One candidate at a time, PBEsol runs in Quantum ESPRESSO 7.5 look for a crystal among 11 films that contain chlorine with an electron affinity of 3.975 eV, within 0.100 eV.

Earlier calculations already provide the mean nearest-neighbour distances of the candidates, shown here:

```
candidate         crystal structure                    film  mean nearest-neighbour distance (Å)
Cs3BrCl2(10-10)               P-3m1                   8.6 Å                               3.2203
LaCl3(0001)                  P6_3/m                  10.8 Å                               2.8175
BaCl2(111)                 fluorite                   8.4 Å                               3.1050
Cu5Cl3F2(110)                     –   9 Å, F at the surface                               2.0979
Ba2TlPCl2(11-20)              P-6m2                   6.6 Å                               2.9661
PbCl2(100)                     Pnma                  11.3 Å                               2.7807
BaCSNCl(010)                 P2_1/m                  11.4 Å                               1.9614
CaClF(111)                        –   8 Å, F at the surface                               2.7699
LiInCl2(001)                      –  9 Å, Li at the surface                               2.4127
Na2MnCl4(010)                  Pbam                  17.6 Å                               2.5551
MnZnCl2F2(100)                 Cmmm                   6.8 Å                               2.1208
```

Among films that contain chlorine, those whose mean nearest-neighbour distance is larger have mostly shown a smaller electron affinity in earlier results. The search uses this as a guide. The first candidate, MnZnCl2F2(100), gives 5.050 eV. The result is too high. Next comes Na2MnCl4(010), whose mean nearest-neighbour distance is larger (2.5551 Å). It gives 3.304 eV. A straight line through the last two results puts the target at a mean nearest-neighbour distance of about 2.3882 Å. Of those left, LiInCl2(001) comes nearest (2.4127 Å) and gives 3.516 eV. Outcome: none. By the search rule and the results so far, the mean nearest-neighbour distance should lie between 2.1208 Å and 2.4127 Å. No remaining candidate has a mean nearest-neighbour distance in that interval. The nearest value came from LiInCl2(001) (3.516 eV).